**Matching a wanted density within crystals that contain phosphorus**

I looked for a crystal among 11 crystals that contain phosphorus whose density is 4.5 g/cm³ to within 0.1 g/cm³, computing one at a time with SevenNet-l3i5 in SevenNet 0.13.0. Each candidate's mean atomic mass is known in advance:

| candidate | structure | mean atomic mass (u) |
|---|---|---|
| InPN2O | Cm | 38 |
| K4ZnP2 | R-3m | 41 |
| K3P | Fm-3m | 37 |
| InP | zinc blende | 73 |
| Ga4Sb2AsP | Pm | 79 |
| MgZnSi2P3N | P1 | 32 |
| Mg2PI | R3m | 52 |
| Ga4AsP3 | Amm2 | 56 |
| Ga2Sb2P3Cl3 | Pmm2 | 58 |
| In7As3P4 | R3m | 82 |
| Ga4Sb2AsP | R3m | 79 |

For crystals that contain phosphorus, previous calculations show mean atomic mass and density mostly rising together: a higher mean atomic mass, a higher density. The choice follows from that.

The first candidate is Ga2Sb2P3Cl3, with a density of 4.0 g/cm³. Fell short. Next, InP, whose mean atomic mass is higher at 73 u, gives 4.6 g/cm³. It matches 4.5 g/cm³, which ends the search after two runs.